## Strain along [100] under uniaxial stress required for a target volume per atom in YNi2Si2 (I4/mmm)

This memo describes a search for the strain along [100] under uniaxial stress at which YNi2Si2 (I4/mmm) has a volume per atom of 14.65 Å³, within 0.01 Å³. Each run is a calculation with PBEsol in GPAW. Calculations can be run only at the following settings: -0.8, 0, +0.8 and +1.6 %.

The first run, at −0.8 %, gives 14.53 Å³. With the result too low, the choice of the next setting follows from the fact that stretching a crystal usually gives it more volume. Running 0 % gives 14.59 Å³. Drawing a straight line through the last two results gives about +0.80 % for the target. The closest setting that can be run is +0.8 %. It gives 14.65 Å³. This meets the tolerance, and no further runs are needed.

The runs discussed so far are summarized below, in the sequence in which they were performed.

| strain (%) | volume per atom (Å³) |
|---|---|
| −0.8 | 14.53 |
| 0 | 14.59 |
| 0.8 | 14.65 |